Finding the biaxial strain in the (0001) plane that gives Si (P6_3/mmc) the wanted volume per atom

For Si (P6_3/mmc), the task is to tune the biaxial strain in the (0001) plane until the volume per atom is 19.27 Å³ to within 0.04 Å³. The calculations were done with PBEsol in ABINIT. We can only run at -2.25, -1.5, -0.75 and 0 %, which means the closest match among those is the best we can report.

I started at −1.5 % and got 19.52 Å³. As the value is too high and stretching a crystal usually gives it more volume, the search shifts to −2.25 %. That run gave 19.28 Å³. That sits within the tolerance of the target, so no further runs are needed. Total: two runs.